Among 10 crystals that contain nitrogen, which one has an effective hole mass of 1.366 mₑ, to within 0.040 mₑ? Each candidate is calculated in turn with r2SCAN, using the unnamed plane-wave code. Before these calculations, all structures were relaxed using PBE. The following table gives the minimum direct gap for each candidate, as found in earlier calculations.

```
candidate      structure  minimum direct gap (eV)
ScGa5N6             P3m1                      2.3
YAlIn2N4          I4/mmm                      0.9
YGa5N6              P3m1                      1.9
Sc7AlN8             C2/m                      1.5
Sc7GaN8             C2/m                      1.4
Al3Ga2BN6             Cm                      3.7
ZrTiN2O               Cc                      2.1
Sc7InN8             C2/m                      1.5
Hf3Si3N8            Imm2                      1.8
Mg2Zn2Si4P3N5         P1                      2.3
```

Among crystals that contain nitrogen, a larger minimum direct gap has mostly gone with a larger effective hole mass in earlier results. This helps us decide which candidate to try. For YAlIn2N4, the first candidate, the calculated effective hole mass is 0.550 mₑ. The result is below the target, so we move to a crystal with a larger minimum direct gap. We choose ZrTiN2O (2.1 eV), which gives 1.497 mₑ. A linear estimate from the last two results suggests a minimum direct gap of about 1.9 eV. Among those left, YGa5N6 is nearest, with 1.9 eV. Its result is 0.635 mₑ. Over three runs, no crystal matched. Taking the results and the search rule together, the minimum direct gap of the crystal sought ought to lie between 1.9 eV and 2.1 eV. No candidate left untried has a value in that range, so the search ends here. The best result was 1.497 mₑ, for ZrTiN2O.